10 crystals that contain tellurium. Looking for a maximum zone-centre phonon frequency without LO shift of 199.46 cm⁻¹ (within 4.00 cm⁻¹). One calculation per candidate, Stillinger-Weber in LAMMPS. Volume per atom of the candidates, from earlier calculations:

| candidate | structure | volume per atom (Å³) |
|---|---|---|
| CdHg3Te2S2 | Cmm2 | 29.1 |
| Zn3CdTeSe3 | Pmm2 | 25.4 |
| Zn4Cd4Te7Se | P3m1 | 30.2 |
| Hg6TeSe3S2 | C2 | 27.9 |
| Hg4TeSe2S | Pm | 28.6 |
| Hg6Te3SeS2 | Cm | 29.6 |
| Cd4TeSe2S | Cm | 28.4 |
| ZnHg5Te6 | P31m | 32.8 |
| Cd7HgTe8 | Cm | 33.9 |
| Zn3HgTeS3 | Cm | 23.1 |

We pick using a trend seen before in crystals that contain tellurium. Those with a larger volume per atom mostly have a lower maximum zone-centre phonon frequency without LO shift. The trend is not assumed beyond crystals that contain tellurium.

Started with Zn4Cd4Te7Se. Got 286.20 cm⁻¹.

Too high. Next comes Cd7HgTe8, whose volume per atom is larger at 33.9 Å³. Its result is 202.00 cm⁻¹.

This crystal is the one we wanted. Search done after two runs.